Finding the share of Te replaced by Se at which GeSnTe2 (Pm) reaches a target volume per atom

Our aim is to find the share of Te replaced by Se at which GeSnTe2 (Pm) has a volume per atom of 31.38 Å³, within 0.20 Å³. To this end we carry out a series of PET-OMat-S calculations in UPET 0.3.1. The only settings at which we can run the calculation are 0, 25, 50, 75 and 100 %.

Starting at 75 %, we obtain 27.98 Å³. This is too low, and a single run does not tell us which way to move, so we make a second run at 25 %. It gives 30.37 Å³.

The straight line through the two most recent runs crosses the target at about 4 %. Taking the closest available setting, 0 %, we find 31.34 Å³. This meets the target of 31.38 Å³ within the tolerance, which brings the search to an end.